Among 11 crystals that contain carbon, one is sought whose effective electron mass equals 0.71 mₑ, to within 0.03 mₑ. Candidates are calculated one after another with GLLB-SC, using GPAW. Structural relaxation preceded these calculations and was performed with r2SCAN. The table below lists the band gap of every candidate, taken from earlier calculations.

```
candidate    structure  band gap (eV)
SrTe2C2N2         C2/c           3.92
Si6SnC5           P31m           1.25
SnC             P6_3mc           1.24
Si3Sn2C           P321           0.86
Si3SnC2           P321           1.44
ZnCN2             R-3m           3.57
Y2C3N6            C2/m           4.91
YScC3N6             Cm           4.24
SiC        zinc blende           2.50
MgCN2             R-3m           6.24
Ag2CO3          P2_1/m           1.36
```

For crystals that contain carbon, the band gap and the effective electron mass have been found to rise together in most cases, which informs the selection of the next candidate.

1. Starting with YScC3N6, the calculated effective electron mass amounts to 1.06 mₑ.
2. This result is too high, so a crystal with a smaller band gap is taken next: SiC, whose band gap is 2.50 eV. It gives 0.30 mₑ.
3. A linear estimate from the last two results puts the target near a band gap of 3.44 eV. Of the candidates still available, ZnCN2, at 3.57 eV, is closest, and its calculation yields 0.68 mₑ.

The target is reached with ZnCN2, at 0.68 mₑ, after three runs in total.